### Ga8Te3Se3S2 (Cm): adjusting strain along [010] under uniaxial stress to reach a set volume per atom

Runs with PBE+D3(BJ) in GPAW 26.7.0 search for the strain along [010] under uniaxial stress that brings the volume per atom of Ga8Te3Se3S2 (Cm) to 26.38 Å³, within 0.04 Å³. Runs are possible only at 0, +1.5, +3 and +4.5 %.

A first calculation at 0 % returns 26.08 Å³. Because stretching a crystal usually gives it more volume, a value that is too low calls for a move toward +1.5 %. There the result is 26.29 Å³.

That step moved toward the target, not far enough. A run at +3 % yields 26.48 Å³. No setting hits the target. +1.5 % and +3 % are neighbours, and 26.38 Å³ lies between their results, but neither result is within the tolerance. Closest is +1.5 %, with 26.29 Å³. A straight line between the two reaches 26.38 Å³ at about +2.2 %.